**Bi (R-3m): adjusting share of Bi replaced by As to reach a prescribed volume per atom**

This search seeks the share of Bi replaced by As for which Bi (R-3m) has a volume per atom of 26.497 Å³, with a tolerance of 0.700 Å³. Each run is a PBEsol calculation performed in SIESTA 5.4.2. Within this study, a crystal can be evaluated at 0, 12.5, 62.5, 87.5 and 100 % only.

A first calculation is made at 12.5 % and returns 33.740 Å³. This is above the target, and a single run does not show in which direction to move. A second run is therefore made at 87.5 %, giving 23.994 Å³.

According to a linear estimate based on the last two runs, the target should be met at about 68 %. At 62.5 %, the nearest setting that can be used, the result is 26.825 Å³. This value satisfies the tolerance, and the search therefore ends.